Which of the crystals of space group F-43m has the wanted band gap

I was looking for one among 8 crystals of space group F-43m with a band gap of 2.21 eV, to within 0.10 eV. Each candidate was calculated in turn in GPAW using r2SCAN. All structures had been relaxed with PBE first, and the calculations here were done on those.

Here is the mean atomic mass for each candidate, which was known beforehand.

```
candidate   mean atomic mass (u)
GaAlP2                     39.66
HfSiO4                     45.10
GaAlN2                     31.18
GaAlAs2                    61.64
FeCoAgPb                  107.46
CsRbPtCl6                  69.57
BaSrHfTiO6                 54.73
NiPdRh4S8                  59.52
```

I relied on a trend seen in earlier results for crystals of space group F-43m: a higher mean atomic mass mostly came with a smaller band gap. The search began with HfSiO4, for which I got 5.36 eV. Too high, so I moved to a higher mean atomic mass and tried CsRbPtCl6, whose mean atomic mass is 69.57 u. The result was 2.27 eV. Since that was close enough to 2.21 eV, this crystal was the one sought.